The exciton binding energy of crystals that contain titanium: locating a match

Among 11 crystals that contain titanium, which one has an exciton binding energy of 0.545 eV (within 0.080 eV)? We compute candidates singly with G0W0+BSE in VASP. The structures come from a prior relaxation with HSE06.

For each candidate, the table gives the energy of the first bright exciton known from earlier calculations.

```
candidate         first bright exciton (eV)
TiSiO4 (F-43m)                          5.7
TiSiO4 (P6_3mc)                         5.9
TiO2 (P6_3/mmc)                         5.3
TiSi3O8 (P3m1)                          5.5
Ti3SiO8 (P3m1)                          5.5
Li8TiSnO8 (Amm2)                        4.8
Zr3TiO8 (I-42m)                         5.0
Ti2SnPbO6 (I4mm)                        3.6
TiGeO4 (I-4)                            5.9
Ca2Ti2SO5 (Fmm2)                        4.2
TiO2 (Pnma)                             3.7
```

To choose candidates, we use a trend from earlier results: among crystals that contain titanium, a higher energy of the first bright exciton mostly comes with a larger exciton binding energy.

The first candidate is TiGeO4, and its exciton binding energy comes out as 2.293 eV. We need a lower energy of the first bright exciton and take Ca2Ti2SO5, with 4.2 eV. It returns 0.774 eV. A linear estimate from the last two results suggests an energy of the first bright exciton of roughly 3.9 eV. The closest remaining candidate is TiO2 (Pnma) (3.7 eV), which yields 0.541 eV. This meets the target 0.545 eV, so this crystal is the one we look for. The search ends after three runs.